## Finding a crystal with a given change in volume per atom among point defects in crystals that contain tin

Our task is to find a crystal. It should have a change in volume per atom of 0.6 %, within 0.1 %. The candidates are 9 point defects in crystals that contain tin, and we calculate them one by one with PBE+D3(BJ) in VASP.

Before we start, let us look at what is known. Earlier calculations provide the distance to the site's neighbours of each candidate. The table lists them.

| candidate | crystal structure | defect | mean distance to neighbours (Å) |
|---|---|---|---|
| ZrSnS4 | P-3m1 | Se-doped, cell of 36 atoms | 2.687 |
| Sn3Se4S2 | P3m1 | Hf-doped, cell of 36 atoms | 2.683 |
| TiSnTe4 | P3m1 | Ga-doped, cell of 24 atoms | 2.800 |
| PtSn2Se6 | P-3m1 | Ga-doped, cell of 36 atoms | 2.633 |
| PtSnS4 | P3m1 | In-doped, cell of 36 atoms | 2.605 |
| GeSn3Se8 | P-3m1 | Bi-doped, cell of 36 atoms | 2.863 |
| TiSnTe2S2 | P3m1 | Ga-doped, cell of 24 atoms | 2.371 |
| Sn2TeS3 | P3m1 | I-doped, cell of 24 atoms | 3.119 |
| Ge2SnPb | P-4m2 | 25% P | 2.680 |

The distance to the site's neighbours is a good guide here. For point defects in crystals that contain tin, earlier results show that a larger distance to the site's neighbours mostly means a larger change in volume per atom. We choose candidates with this in mind.

1. The search starts at Ge2SnPb with 25% P. There the change in volume per atom is 0.3 %.
2. This falls short of the target. Next we look for a larger distance to the site's neighbours. We take Se-doped ZrSnS4, whose distance to the site's neighbours is 2.687 Å. It yields 0.7 %.

This crystal is the one we wanted. The search ends after two runs.